Which of the crystals of three elements reaches the target volume per atom

Which of 11 crystals of three elements reaches a volume per atom of 30.6 Å³ within 0.4 Å³? We answer this by calculating each candidate in turn with PBE+U in VASP. The following table lists the mean atomic mass, known beforehand for every candidate.

```json
[
  {"candidate": "CoAg2F4 (Pbam)", "mean atomic mass (u)": 50},
  {"candidate": "SmEu2Ga11 (C2/m)", "mean atomic mass (u)": 87},
  {"candidate": "Fe5SbO8 (C2)", "mean atomic mass (u)": 38},
  {"candidate": "KGdF4 (Pnma)", "mean atomic mass (u)": 45},
  {"candidate": "La3Eu3Al22 (Cm)", "mean atomic mass (u)": 52},
  {"candidate": "Cr2PtO5 (Cmcm)", "mean atomic mass (u)": 47},
  {"candidate": "Li10Mn3F16 (R-3m)", "mean atomic mass (u)": 19},
  {"candidate": "Eu12Fe6Au (Im-3)", "mean atomic mass (u)": 124},
  {"candidate": "PrNiO3 (Pnma)", "mean atomic mass (u)": 50},
  {"candidate": "EuCd4Ni4 (P6_3/mmc)", "mean atomic mass (u)": 93},
  {"candidate": "V2Cd3O8 (Pmc2_1)", "mean atomic mass (u)": 44}
]
```

The search draws on earlier results for crystals of three elements, in which the volume per atom is mostly larger where the mean atomic mass is higher.

For La3Eu3Al22, the first candidate, we obtain a volume per atom of 21.2 Å³.

Too low. The next candidate, EuCd4Ni4, has a higher mean atomic mass (93 u) and yields 19.1 Å³.

The rule of thumb fails for EuCd4Ni4, whose result moves away from the target, showing that the mean atomic mass does not settle everything. The search proceeds. Since the value lies below the target, we choose a higher mean atomic mass and calculate Eu12Fe6Au (124 u), which gives 30.5 Å³.

With this result the search finds its crystal and stops after three runs.